At which strain along [0001] under uniaxial stress does the density of CuAuSn2 (P3m1) reach 10.137 g/cm³, within 0.009 g/cm³? We answer this with PBEsol calculations in Quantum ESPRESSO 7.5. The search is limited to the settings -2, -1, 0, +1 and +2 %.

Starting at 0 %, the calculation gives 10.175 g/cm³.

The value so far is too high. Since stretching a crystal usually lowers its density, the search moves to +1 %, which gives 10.139 g/cm³.

The result matches the target of 10.137 g/cm³ within the tolerance, and the search stops after two runs.